**Dependence of the volume per atom of Ge (P4_32_12) on strain along [110] under uniaxial stress**

Calculations with Tersoff in LAMMPS were used to find the strain along [110] under uniaxial stress at which Ge (P4_32_12) has a volume per atom of 21.87 Å³, within 0.01 Å³. The accessible settings are restricted to -0.75, 0, +0.75 and +1.5 %.

The first run, at 0 %, gave 21.78 Å³.

So far the result is too low. It is known that stretching a crystal usually gives it more volume. The search therefore moves to +0.75 %. There the value is 21.83 Å³.

A linear estimate from the last two runs places the target near +1.35 %. We used the nearest available setting, +1.5 %, and obtained 21.87 Å³.

This lies within the tolerance of the target value. No further runs are needed.